# Which of the crystals of three elements comes closest to the wanted Debye temperature

The search concerns 14 crystals of three elements. The aim is to find one with a Debye temperature of 670.5 K ± 20.0 K, calculating the candidates one at a time with PET-OMAD-S in UPET. For all candidates, the mean atomic mass is known in advance. The values are as follows.

```
candidate,structure,mean atomic mass (u)
Lu2YB6,R-3m,56
Mg4SeO3,Pm-3m,28
Si8Ge3Sn,C2,47
In7Au4Sb,Amm2,143
Ga4AsP3,P-4m2,56
Zr3Hf4N7,R-3m,78
NaYO2,R-3m,36
ScTaO4,C2/c,48
Cd2HgSe3,P3m1,110
CaIrSi3,I4mm,63
B3SbAs2,I-4m2,51
Zn3Cu5Au4,P321,108
Li7SbO6,R3,19
MgGeAs2,I-42d,62
```

Earlier results for crystals of three elements show that those with a higher mean atomic mass mostly have a lower Debye temperature. This guides the choice.

For the first candidate, Zr3Hf4N7, the calculated Debye temperature is 530.0 K. A value below the target calls for a lower mean atomic mass. The choice is B3SbAs2, whose mean atomic mass is 51 u, and its result is 529.7 K. The rule of thumb fails for B3SbAs2, whose result moved away from the target. The mean atomic mass is therefore only a partial guide, and the search continues. To raise the value, a candidate with a lower mean atomic mass is taken: Li7SbO6, at 19 u. The result is 660.0 K. The result matches the target of 670.5 K within the tolerance. This crystal is the one looked for.